## Finding the pressure that gives BAs (zinc blende) the wanted lattice parameter a

The aim of this search is the pressure that brings the lattice parameter a of BAs (zinc blende) to 4.661 Å within 0.007 Å. All runs use PBEsol in GPAW. For this question I am limited to the settings 0, 4, 8, 12 and 16 GPa, and I cannot place runs between them.

I started at 4 GPa, which gives 4.732 Å. The value so far was too high. Since pressure usually shortens the lattice parameters, I moved to 12 GPa, on the side this points to, and obtained 4.660 Å. With that, the target of 4.661 Å is met within the tolerance, after two runs in total.